## Volume per atom of CoRuSi4 (R-3m) as a function of pressure

This section searches for the pressure that gives CoRuSi4 (R-3m) a volume per atom of 13.5 Å³, with a tolerance of 0.1 Å³. All runs use PET-OMat-S, as implemented in UPET. Calculations are available only at 0, 3, 6 and 12 GPa.

We start at 3 GPa, which gives 13.8 Å³. So far the value is too high. The next setting, 12 GPa, is chosen on the side indicated by the fact that pressure lowers the volume per atom, and it gives 13.2 Å³. A straight line through the last two runs reaches the target at about 7.5 GPa. The nearest available setting is 6 GPa, which gives 13.6 Å³. The target value 13.5 Å³ is reached within the tolerance, which ends the search.